## Determination of the pressure yielding a specified minimum optical phonon frequency for SiS2 (P3_221)

For SiS2 (P3_221), the pressure that brings the minimum optical phonon frequency to 75.04 cm⁻¹ within 0.80 cm⁻¹ was sought through calculations with r2SCAN in the unnamed code. No settings other than 0, 1.5, 3 and 4.5 GPa can be used in the calculations.

A first run was made at 0 GPa and gave 64.25 cm⁻¹. Since the first run, at the outermost setting, gave too low a value, only one direction was left open. Accordingly, 3 GPa was examined next, and 75.60 cm⁻¹ was obtained. This result is within the tolerance, so the search was concluded.